At what biaxial strain in the (001) plane does the band gap of KLaTi2O6 (P4/mmm) reach 1.64 eV, within 0.01 eV? Calculations with LDA in PySCF 2.15.1 answer the question. A separate method, PBEsol, was used to relax the structures first. The calculations could be run only at -2.4, -1.2, 0, +1.2 and +2.4 %.

At 0 %, the first calculation yields 1.70 eV.

That is too high. A single run does not show which way to go, so a second run follows at -2.4 %. It gives 1.86 eV.

The last two runs define a straight line. It hits the target at roughly +0.9 %. At +1.2 %, the nearest setting, the value is 1.64 eV.

It lies within the tolerance of the target. No further run is needed.